## Setting the density of Si2Ge2Sn (R3m) through the choice of biaxial strain in the (0001) plane

We seek the biaxial strain in the (0001) plane at which the density of Si2Ge2Sn (R3m) reaches 4.481 g/cm³ within 0.008 g/cm³, using calculations with GFN1-xTB in tblite. The accessible settings are limited to -3.6, -2.4, -1.2 and 0 %.

The first run, at 0 %, gives 4.309 g/cm³.
The current value is too low, and stretching a crystal usually lowers its density. Accordingly, -1.2 % is tried next and yields 4.367 g/cm³.
A straight line through the last two runs reaches the target at about -3.6 %. The nearest available setting, -3.6 %, gives 4.479 g/cm³.
This is within tolerance of the target, and the search ends.